Which of 11 crystals of two elements has a band gap of 4.3 eV, within 0.2 eV? The band gap is calculated for one candidate at a time, with HSE06 in VASP 6.6.1. The calculations use structures that had previously been relaxed with PBE. The following table gives the known mean atomic mass of every candidate.

```
candidate	mean atomic mass (u)
Si7Ge (Cmm2)	33.7
Ta2O5 (Cmmm)	63.1
AlAs (wurtzite)	51.0
NaCl (P6_3/mmc)	29.2
ScF3 (R-3c)	25.5
Y2O3 (R-3c)	45.2
HgTe (P6_3/mmc)	164.1
Si2Ge (Cm)	42.9
Na2O (P6_3/mmc)	20.7
Li2O (Pn-3m)	10.0
NdO (P6_3/mmc)	80.1
```

Since earlier results for crystals of two elements show that a higher mean atomic mass mostly comes with a smaller band gap, the candidates are chosen with this in mind.

1. The calculation for Si2Ge, the first candidate, yields 1.0 eV.
2. The value is below the target, which points to a lower mean atomic mass. Accordingly, Li2O (mean atomic mass 10.0 u) is calculated and gives 4.2 eV.

With this value the target of 4.3 eV is met within the tolerance, and this crystal is taken as the one sought.